Finding a crystal of the required volume per atom among crystals of space group C2/m

This search goes through 9 crystals of space group C2/m one at a time, calculating the volume per atom with PBE in VASP, until one reaches 14.13 Å³ within 0.60 Å³.

Below, for each candidate, is its mean atomic mass, which is known beforehand.

```
candidate   mean atomic mass (u)
MnSb4                        108
Sc2Al2InN5                    33
Al5Cu4Pt                      58
ZrTiNb2N4                     48
ZrHf5C6                       88
NaZn3CrSi                     50
TlAg3Se2                     114
ZrTi3O8                       30
CoNiRu2Si8                    45
```

Earlier results for crystals of space group C2/m show that those with a higher mean atomic mass mostly have a larger volume per atom, which guides the choice here.

We begin with TlAg3Se2. Its volume per atom is calculated as 24.64 Å³.

That is too high, so a crystal with a lower mean atomic mass is next: Al5Cu4Pt, whose mean atomic mass is 58 u. It gives 14.54 Å³.

That is the one. Two runs in all.